Determination of the pressure at which CuAgCl2 (R-3m) attains a specified change in volume per atom

Calculations with PBEsol in VASP 6.6.1 are carried out at several values of the pressure until the change in volume per atom of CuAgCl2 (R-3m) lies within 0.5 % of −5.7 %. Only the settings 4, 8, 12 and 16 GPa may be used for the runs.

The initial run is made at 8 GPa and gives −9.6 %. This is too low, and a single run cannot show which way to move, so a second run is made at 16 GPa. It gives −15.8 %. A straight line through the last two runs reaches the target at about 3.0 GPa. The nearest available setting, 4 GPa, gives −5.4 %. That result lies within the tolerance, and the search is complete.